The minimum direct gap of HfSiSn2O8 (Pmmm) is to be brought to 1.960 eV, within 0.030 eV, by adjusting the biaxial strain in the (001) plane. Each setting is calculated with rSCAN using VASP. Before these calculations, the crystal structures were relaxed with r2SCAN. Calculations are available only at the following settings: -2, -1, 0, +1 and +2 %.

The search begins at +1 %, which gives 2.135 eV. Too high so far. To find out which way to move, a second run is made at −1 %, and it yields 2.443 eV. Drawing a straight line through the last two results gives about +2.1 % for the target. The run is made at +2 %, the nearest available setting, and yields 1.972 eV. The result agrees with the target of 1.960 eV within the tolerance, so the search stops here.